Determination of the share of Ta replaced by Fe at which Ta (bcc) attains a prescribed mean nearest-neighbour distance

The following question is considered: at which share of Ta replaced by Fe is a mean nearest-neighbour distance of 2.6227 Å obtained for Ta (bcc), within 0.0200 Å? It is answered by calculations with PBEsol in VASP. The settings open to calculation are restricted to 0, 25, 50, 75 and 100 %.

A value of 2.8407 Å results from the first run, at 0 %. The first run was made at the outermost setting available, and the value it gave lies above the target. Only settings on one side therefore remain, and the next run is made at 25 %, which gives 2.7262 Å. If the last two runs are joined by a straight line, the target is reached at about 48 %. The nearest setting that can be used is 50 %, where the value is 2.6220 Å. The deviation from the target of 2.6227 Å is within the tolerance, so the search stops here, after three runs in all.